The target is a band gap of 0.842 eV for Ga5As2P3 (R3m), with a tolerance of 0.020 eV. The setting to be varied is the biaxial strain in the (0001) plane. All runs use PBE in VASP 6.6.1. Only the settings -1.2, 0, +1.2 and +2.4 % can be computed. Values between them are not available.

The search starts at +1.2 %, which gives 0.740 eV.

So far the value is too low. To learn which way to go, we calculate at 0 % as well. This gives 0.848 eV.

That value falls within the tolerance, and the search stops here.

If we interpolate between the runs, exactly 0.842 eV corresponds to about +0.07 %.